The formation energy of 12 crystals of space group P4/mmm is calculated one by one with PBEsol in VASP until one comes within 0.100 eV/atom of -1.803 eV/atom. Values of the mean nearest-neighbour distance for all candidates come from earlier calculations and are shown here.

```
candidate   mean nearest-neighbour distance (Å)
Cu5Pt                                    2.4989
VCo4Ru5                                  2.4974
Ba2ZnHgO4                                2.1713
TiRu6Mo                                  2.6811
YPbBi2                                   3.3648
FePbO2                                   2.3787
OsTcO6                                   1.8588
Ti2Al8NiCu                               2.5959
Al3Cu2Ag                                 2.6185
Mn6AlSnC2                                2.0557
La2AlGaO6                                2.0491
CsLiTa2O6                                2.1687
```

Among crystals of space group P4/mmm, a larger mean nearest-neighbour distance has mostly gone with a higher formation energy in earlier results, and the search uses this as a guide. CsLiTa2O6 is calculated first. Its formation energy is -2.564 eV/atom. This is too low, so a crystal with a larger mean nearest-neighbour distance is next: VCo4Ru5, whose mean nearest-neighbour distance is 2.4974 Å. It gives 0.203 eV/atom. The last two results, joined by a straight line, point to a mean nearest-neighbour distance of about 2.2591 Å. Running Ba2ZnHgO4 (2.1713 Å), the nearest remaining, gives -1.809 eV/atom. This matches the target of -1.803 eV/atom, so the search stops with this crystal.